From a set of 12 crystals of space group Fmm2 that contain selenium, a crystal with a lattice parameter b of 8.329 Å, within 0.100 Å, is to be found. For this, PBEsol calculations in GPAW are carried out on one candidate after another.

The mean atomic mass is already known for each candidate and is listed in the following table.

| candidate | mean atomic mass (u) |
|---|---|
| MgZn3Se2S2 | 55 |
| Cs4Si3Se3 | 85 |
| Cu2HgSnSe2S2 | 84 |
| Li2VSe2 | 45 |
| In4Te2SeS | 103 |
| Ga2Ag2Te3Se | 102 |
| Ga2Tl2Te3Se | 126 |
| Na2Ga2Te3Se | 81 |
| Mg2Zn2Te3Se | 80 |
| Li2Ga2Te3Se | 77 |
| Li2Ga2TeSe3 | 65 |
| Mg2Ge2SeC2S | 41 |

Earlier results for crystals of space group Fmm2 that contain selenium show that those with a higher mean atomic mass mostly have a larger lattice parameter b. This guides the choice of candidates.

The first crystal taken up is Ga2Tl2Te3Se, and its lattice parameter b is found to be 11.609 Å. This is above the target, so a crystal with a lower mean atomic mass is taken next. The choice is Li2Ga2Te3Se, whose mean atomic mass is 77 u, and it gives 8.398 Å. The crystal thus meets the target of 8.329 Å, and the search concludes.